We search 14 crystals of three elements for one with a minimum optical phonon frequency of 152.05 cm⁻¹, within 8.00 cm⁻¹. Each candidate is calculated in turn with LDA in the unnamed code.

For each candidate the bulk modulus is already known from earlier calculations:

| candidate | bulk modulus (GPa) |
|---|---|
| YTaC2 (R-3m) | 236 |
| AlInO3 (R3c) | 194 |
| Mn4Co3Ni (P4/mmm) | 223 |
| GaInSb2 (P3m1) | 50 |
| Ti6C5N (C2/m) | 290 |
| ZnHg2Te3 (Imm2) | 50 |
| PtGeAs (half-Heusler) | 144 |
| Sc2GaCo (P4/mmm) | 113 |
| Zr5Si2C3 (R-3m) | 178 |
| Ta2VN3 (R32) | 376 |
| FeRuTe4 (P2/m) | 123 |
| Mn3Ge2Pb (P6/mmm) | 150 |
| HfTa2C3 (Immm) | 328 |
| NiRuSi2 (P2_1) | 242 |

Among crystals of three elements, a higher bulk modulus has in earlier results mostly gone with a higher minimum optical phonon frequency, and we use this to pick the next candidate. We start with ZnHg2Te3, which gives 25.01 cm⁻¹. This is too low, so we go to a crystal with a higher bulk modulus: YTaC2, whose bulk modulus is 236 GPa. It gives 148.10 cm⁻¹. So this is the crystal that matches the target of 152.05 cm⁻¹, and the search ends.